This search looks for a crystal with a band gap of 7.48 eV, within 0.30 eV, among 11 crystals of three elements. Each candidate is calculated separately with HSE06 as implemented in VASP. Geometries were taken from a prior relaxation with PBE. The candidates and their known mean atomic mass are listed below.

<table>
<tr><th>candidate</th><th>mean atomic mass (u)</th></tr>
<tr><td>MgZnS2 (P-4m2)</td><td>38.45</td></tr>
<tr><td>ZnCuTe2 (Pmc2_1)</td><td>96.03</td></tr>
<tr><td>HfGe3O8 (Immm)</td><td>43.70</td></tr>
<tr><td>RbBH4 (F-43m)</td><td>16.72</td></tr>
<tr><td>Sc5AlN6 (C2/m)</td><td>27.98</td></tr>
<tr><td>NaNbO3 (R3c)</td><td>32.78</td></tr>
<tr><td>PbTiO3 (P4/mbm)</td><td>60.61</td></tr>
<tr><td>AlPO4 (P3_221)</td><td>20.33</td></tr>
<tr><td>TiPtSi (half-Heusler)</td><td>90.34</td></tr>
<tr><td>CaMn2Sb2 (P-3m1)</td><td>78.69</td></tr>
<tr><td>Al2CS (R3m)</td><td>24.51</td></tr>
</table>

Within crystals of three elements, earlier results associate a higher mean atomic mass mostly with a smaller band gap, which guides the choice.

The first candidate is Al2CS, with a calculated band gap of 1.71 eV. The result is too low. The next candidate therefore has a lower mean atomic mass: RbBH4, at 16.72 u, which gives 7.39 eV. The value is within the tolerance of the target, so this is the crystal that was looked for, and two runs were needed.